Finding a target surface energy among films with (11-20) faces

The target is a surface energy of 0.44 J/m², with a tolerance of 0.03 J/m². The candidates are 10 films with (11-20) faces. The surface energy comes from MACE-MPA-0 calculations in MACE 0.3.16, one crystal at a time.

Earlier calculations give the mean nearest-neighbour distance of each candidate. They are listed below.

| candidate | crystal structure | film | mean nearest-neighbour distance (Å) |
|---|---|---|---|
| TlBiS2(11-20) | R-3m | 6.2 Å | 2.8843 |
| In2SbAs(11-20) | P3m1 | 6.8 Å | 2.6879 |
| AlInSbAs(11-20) | R3m | 5.9 Å | 2.6614 |
| NiAuSn2(11-20) | P-3m1 | 12.5 Å | 2.6328 |
| SnPbTeS(11-20) | R3m | 11.0 Å | 2.7962 |
| Ag2O(11-20) | CdI2 type | 7.7 Å | 2.2872 |
| Al2CS(11-20) | R3m | 5.2 Å | 1.9980 |
| Cr2WP3(11-20) | P-6m2 | 6.2 Å | 2.3041 |
| AlP(11-20) | wurtzite | 3.9 Å | 2.2908 |
| LaYO3(11-20) | P-3m1 | 7.5 Å | 2.2532 |

Within films with (11-20) faces, the surface energy is mostly lower where the mean nearest-neighbour distance is larger. Earlier results show this trend. It guides which candidate comes next.

Starting with AlP(11-20) gives 0.70 J/m². This is too high. A crystal with a larger mean nearest-neighbour distance is next: Cr2WP3(11-20), with 2.3041 Å. It gives 2.11 J/m². Cr2WP3(11-20) did not behave as the rule of thumb expects. Its result went further from the target. So the mean nearest-neighbour distance alone does not decide. Since the last result is too high, tried TlBiS2(11-20) (a larger mean nearest-neighbour distance, 2.8843 Å) and got 0.46 J/m². That is close enough to 0.44 J/m². This crystal is the one looked for.